We have been working through 10 crystals that contain oxygen to find one with a density of 2.208 g/cm³, within 0.300 g/cm³, by calculating the density of each candidate in turn with MACE-MPA-0 in MACE 0.3.16. The following table lists the candidates together with their mean atomic mass, known in advance.

| candidate | structure | mean atomic mass (u) |
|---|---|---|
| HfSi2GeO8 | P2 | 36.27 |
| Ag4SO | P-43m | 79.92 |
| SrZrOsPbO6 | I-4 | 67.23 |
| HfCdO3 | I4/mcm | 67.78 |
| Si3SO8 | C2 | 20.36 |
| Ca3SbPO8 | R3m | 30.84 |
| La4Pt3O10 | I4/mmm | 76.52 |
| Si3SnO8 | P1 | 27.58 |
| TiV2WO8 | P2/m | 38.47 |
| MgZnSn2O4 | P4/mmm | 48.89 |

Since earlier work on crystals that contain oxygen found that a higher mean atomic mass usually accompanies a higher density, the candidates were chosen with this in mind.

For TiV2WO8, the first candidate, the density turned out to be 5.742 g/cm³. With the value above the target, we moved to Si3SO8, whose mean atomic mass of 20.36 u is lower, and found 2.344 g/cm³. The search therefore stopped with this crystal as the one being looked for.